At which biaxial strain in the (0001) plane does the density of C (R-3m) reach 2.241 g/cm³, within 0.010 g/cm³? Calculations with LDA in VASP answer this. For this question the available settings are -4.5, -3, -1.5 and 0 %, and the answer must be drawn from among them.

The search starts at -4.5 %, where the calculation gives 2.497 g/cm³. It helps here to recall that stretching a crystal usually lowers its density. The value obtained so far is too high, so the next run uses -3 %, on the side this indicates, and yields 2.411 g/cm³.

The last two runs, joined by a straight line, point to roughly 0.0 %. At 0 %, the nearest available setting, the result is 2.246 g/cm³. With this result inside the tolerance, the search is complete. It took three runs.